# Screening crystals of three elements for a target mean nearest-neighbour distance

To find which of 15 crystals of three elements has a mean nearest-neighbour distance of 2.1341 Å within 0.0400 Å, I calculated the mean nearest-neighbour distance for one candidate at a time with PBE in CP2K.

The table below gives the known mean atomic mass of each candidate.

| candidate | structure | mean atomic mass (u) |
|---|---|---|
| PdRuSi | P-62m | 78.5 |
| Al4AsP3 | I2_12_12_1 | 34.5 |
| GaAgSi | half-Heusler | 68.6 |
| Zr2NiAg | P4/mmm | 87.3 |
| ScAlN2 | C2 | 25.0 |
| Ru2SiGe | P2_1 | 75.7 |
| GaCuS2 | P4/mmm | 49.3 |
| CsKBr2 | P4/mmm | 83.0 |
| TaSi5Ge6 | C2 | 63.1 |
| Ti2Si3C5 | R3m | 24.0 |
| Li5TaSe5 | C2/m | 55.5 |
| Al3InSb4 | P-43m | 85.4 |
| Na4PtO4 | I4/m | 39.0 |
| AlBiO3 | R-3c | 56.8 |
| Si2GeC3 | P3m1 | 27.5 |

Looking at earlier results for crystals of three elements, the ones with a higher mean atomic mass mostly show a larger mean nearest-neighbour distance, so the mean atomic mass serves as a guide in the choice.

I started with ScAlN2, which gives 2.0828 Å. That is too low, so the next candidate should have a higher mean atomic mass: Si2GeC3, with 27.5 u. It gives 1.8163 Å. With Si2GeC3 the value went the wrong way, which shows that the mean atomic mass is not the only factor. We are below the target, so I chose GaCuS2, which has a higher mean atomic mass (49.3 u). The calculation gives 2.4994 Å. A straight line through the last two results puts the target at a mean atomic mass of about 37.6 u. Of the remaining candidates, Na4PtO4 comes nearest (39.0 u), and it gives 2.1177 Å. So this crystal is the one, found after four runs.